We want to know at what biaxial strain in the (0001) plane the mean nearest-neighbour distance of Sb2Te3 (R-3m) comes to 3.021 Å, give or take 0.003 Å. To find out, we run PBE+D3(BJ) in VASP. You can pick from -3, -1.5, 0, +1.5 and +3 %, and no other settings are possible for the runs.

The first setting is 0 %, which gives 3.035 Å. We know that stretching a crystal usually moves its atoms apart. With the current value too high, that points towards -3 %, and the run there gives 3.009 Å. Drawing a straight line through the last two results, the target lies near -1.6 %. The nearest available setting, -1.5 %, gives 3.021 Å. That falls within the tolerance, so the search is finished.